Search among crystals that contain calcium for a target mean nearest-neighbour distance

The mean nearest-neighbour distance of 14 crystals that contain calcium is calculated one candidate at a time, with r2SCAN in GPAW 26.7.0, until one reaches 3.1142 Å within 0.0400 Å. The candidates and their known mean atomic mass are as follows.

```
candidate     structure  mean atomic mass (u)
CaCl2              Pnnm                  37.0
CaAl2Si2          P-3m1                  30.0
CaHg          CsCl type                 120.3
SrCaZrHfO6        F-43m                  49.3
CaBe2As2          P-3m1                  41.6
SrCaAsI            Pmm2                  82.4
CaPd2As2         P4/mmm                  80.6
Ca3ZnO4           P-6m2                  31.2
CaTe           P6_3/mmc                  83.8
CaTiO3             Pnma                  27.2
CaH2             rutile                  14.0
Ca2ZnH6          I4/mmm                  16.8
CaTiSO2          P4/mmm                  30.4
CaTe        zinc blende                  83.8
```

Within crystals that contain calcium, earlier results show mean atomic mass and mean nearest-neighbour distance mostly rising together, a higher mean atomic mass with a larger mean nearest-neighbour distance. This guides the search.

First candidate: SrCaAsI. Its mean nearest-neighbour distance comes out as 2.9458 Å. The value falls short of the target, so the next candidate has a higher mean atomic mass. CaTe (P6_3/mmc), at 83.8 u, gives 3.1171 Å. This is within the tolerance, and the search stops at this crystal after two runs.